I am looking for the share of Fe replaced by Pt at which the mean nearest-neighbour distance of FeNi (P4/mmm) comes to 2.637 Å (within 0.005 Å), using MACE-MPA-0 in MACE. For this question I am limited to the settings 0, 25, 50, 75 and 100 %, and I cannot place runs between them.

My first calculation was at 25 %. The result is 2.555 Å. That is too low, but from one run I cannot yet say which way the setting should change. A second run at 75 % gives 2.625 Å.

The change was in the right direction but too small. At 100 %, further along, the result is 2.638 Å. With that, the target of 2.637 Å is met within the tolerance, after three runs in total.

The table below lists all the runs I have described so far, in the order I made them.

| share replaced (%) | mean nearest-neighbour distance (Å) |
|---|---|
| 25 | 2.555 |
| 75 | 2.625 |
| 100 | 2.638 |